The task is to find, among 14 crystals of space group Fmm2, a crystal whose Debye temperature is 739 K to within 10 K. Each candidate is calculated separately using VASP with PBEsol.

The mean atomic mass of each candidate is already known and is listed below.

| candidate | mean atomic mass (u) |
|---|---|
| Al3Cu2Sn | 54 |
| Si3Ge | 39 |
| GaCd2AgSe2S2 | 78 |
| Al2B2P3N | 23 |
| MgCu2SiSe2S2 | 50 |
| Sc2Ag2TeSe3 | 84 |
| Mg2ZnHgTe2S2 | 79 |
| Na4Mg2SeS3 | 32 |
| Mg6SbAs2P | 45 |
| Ga2Ag2TeSe3 | 90 |
| AlGaIn2As2P2 | 67 |
| Cs2TeBr3Cl3 | 82 |
| Mg2Hg2SeS3 | 78 |
| Si3Sn | 51 |

Among crystals of space group Fmm2, earlier results show that a higher mean atomic mass mostly goes with a lower Debye temperature. I let this guide which candidate to try.

I started with Al3Cu2Sn. Its Debye temperature comes out as 401 K.

The value is too low. So the next pick is Al2B2P3N, whose mean atomic mass is lower, at 23 u. It gives 744 K.

This is the crystal I was looking for, so the search ends after two runs.